# Screening of crystals of two elements for density

Among 10 crystals of two elements, a crystal is sought whose density equals 10.81 g/cm³, within 0.40 g/cm³. Each candidate is calculated in turn with PET-OMat-S in UPET. The table below gives the mean atomic mass of each candidate, which is available in advance.

```
candidate    structure  mean atomic mass (u)
YSc            WC type                    67
Ta5Mo3          P4/mmm                   149
Al2Cu3            C2/m                    49
Rh3Ir             Pmm2                   125
La7Pd3          P6_3mc                   129
PbS        zinc blende                   120
MnW               Cmmm                   119
SiGe3             P3m1                    61
ScGe              Cmcm                    59
CuRu2            P-3m1                    89
```

Previous results show a trend within crystals of two elements: a higher mean atomic mass mostly goes with a higher density. The search uses this to choose. First in line is Al2Cu3. Its calculated density is 6.24 g/cm³. Because the last result is too low, CuRu2 is chosen next for its higher mean atomic mass, 89 u. It yields 10.94 g/cm³. With this value inside the tolerance, the search is complete after two runs.